# How we set the density of TaV2 (cubic Laves) by changing the biaxial strain in the (001) plane

We used the unnamed code with PBEsol to work out which biaxial strain in the (001) plane gave TaV2 (cubic Laves) a density of 10.47 g/cm³, allowing 0.01 g/cm³ either way. Only the settings 0, +1, +2 and +3 % are admissible for the calculations.

We opened with a run at +2 %. It returned 10.56 g/cm³. At this point the value was too high. We knew that stretching a crystal usually lowers its density, so we moved to +3 %, which gave 10.47 g/cm³. So we had hit the target within the tolerance and stopped.